### The density of CdPb4Te5 (C2/m) as a function of the pressure

At which pressure does the density of CdPb4Te5 (C2/m) reach 8.511 g/cm³, within 0.040 g/cm³? We answer this with HSE06 calculations in VASP. Runs can be carried out at 0, 1.5, 3, 4.5 and 6 GPa but not in between or beyond these settings.

The first run, at 0 GPa, gives 7.901 g/cm³. So far the value is too low. Since pressure raises the density, the next run moves to the side that this points to, with 1.5 GPa, and gives 8.159 g/cm³. A linear estimate through the two most recent results points to about 3.5 GPa. At 3 GPa, the nearest setting available, we get 8.391 g/cm³.

Going the right way, but not yet far enough, we take the next run at 6 GPa and obtain 8.799 g/cm³. A linear estimate from the last two results puts the target near 3.9 GPa. We therefore run at 4.5 GPa, the closest available setting, and obtain 8.601 g/cm³. This search finds no suitable setting. The closest result is 8.601 g/cm³, from 4.5 GPa, and it belongs to the neighbouring pair 3 GPa and 4.5 GPa, whose results lie on either side of the target of 8.511 g/cm³ without either being within the tolerance. A straight line between them reaches the target at roughly 3.9 GPa.